The volume per atom of AlInP2 (P-4m2) is to be brought to 23.364 Å³, within 0.020 Å³, by adjusting the biaxial strain in the (001) plane. Each setting is calculated with PBE using VASP. Calculations are available only at the following settings: -1, -0.5, 0, +0.5 and +1 %.

The search begins at 0 %, which gives 23.428 Å³. It is known that stretching a crystal usually gives it more volume. With the current value too high, the next run therefore uses -0.5 % and returns 23.314 Å³. No setting meets the tolerance. The neighbouring settings -0.5 % and 0 % give results on either side of the target of 23.364 Å³, but neither is close enough. The nearer is -0.5 %, at 23.314 Å³, and linear interpolation between the two places the target at about -0.28 %.